## A target mean nearest-neighbour distance among crystals of space group Fm-3m

Out of 9 crystals of space group Fm-3m, we want the one with a mean nearest-neighbour distance of 2.907 Å, within 0.007 Å. Candidates are calculated in turn with rSCAN, using VASP. The mean atomic mass of each candidate is already known and listed here.

```
candidate  mean atomic mass (u)
Ba2TiSnO6                  53.7
BaSrZr2O6                  50.3
K2NbVO6                    31.8
BaSrTi2O6                  41.7
BaSrTa2O6                  68.3
ZrB12                      17.0
CsTlCl3                    88.7
Sr2TiSnO6                  43.8
BaSrHf2O6                  67.8
```

In earlier results for crystals of space group Fm-3m, the mean nearest-neighbour distance was mostly larger where the mean atomic mass was higher. This tells us which candidate to try next.

First up is BaSrZr2O6, which gives 2.259 Å. The result falls short, so we pick BaSrTa2O6, whose mean atomic mass is higher at 68.3 u. We get 2.200 Å. BaSrTa2O6 went the wrong way despite its mean atomic mass. So mean atomic mass alone does not decide it, and the search goes on. Since that is too low, we choose CsTlCl3, with a higher mean atomic mass of 88.7 u, and obtain 2.910 Å. That matches the target 2.907 Å within the tolerance, so this is the crystal we wanted.